Among 12 crystals that contain niobium, which reaches a formation energy of -0.20 eV/atom to within 0.02 eV/atom? VASP 6.6.1 calculations with AM05, one candidate at a time, will tell.

Previous calculations provide the mean nearest-neighbour distance for each candidate, shown in the table.

| candidate | mean nearest-neighbour distance (Å) |
|---|---|
| HfNb3 (P4/mmm) | 2.853 |
| Nb6GaSn (Pm-3) | 2.635 |
| NbNiSi (half-Heusler) | 2.432 |
| NbBiSe4 (Cmmm) | 2.610 |
| TaNb2C3 (R32) | 2.254 |
| NbW2Mo (P2/m) | 2.726 |
| TiNbRu2 (P4/mmm) | 2.649 |
| Nb6BiSb (Pm-3) | 2.686 |
| NbAl2CoNi2 (Amm2) | 2.485 |
| NbCo2Mo (Cmmm) | 2.619 |
| TiNbPC (P4/mmm) | 2.325 |
| TiTaNb2 (P4mm) | 2.819 |

Earlier results for crystals that contain niobium show that those with a larger mean nearest-neighbour distance mostly have a higher formation energy. This guides the choice of candidates.

The first candidate is TiTaNb2, with a formation energy of 0.04 eV/atom. The value exceeds the target, so the next candidate has a smaller mean nearest-neighbour distance. NbBiSe4, at 2.610 Å, gives -0.31 eV/atom. Linear estimate: mean nearest-neighbour distance ≈ 2.676 Å. Closest remaining candidate: Nb6BiSb, at 2.686 Å. Result: -0.20 eV/atom. This is the crystal that was looked for. Total: three runs.